I want the biaxial strain in the (10-10) plane at which the Young's modulus of SiC (wurtzite) reaches 434 GPa, within 3 GPa. I calculate it with PBEsol in Quantum ESPRESSO. I can only run the calculation at 0, +1.5, +3 and +4.5 %.

I start at +1.5 %. It gives 417 GPa. Too low. One run does not show which way to go, so I try +4.5 %. It gives 376 GPa.

Drawing a straight line through the last two results, I expect the target at about +0.3 %. At 0 %, the nearest setting, the result is 434 GPa. This result is within the tolerance, so no further runs are needed.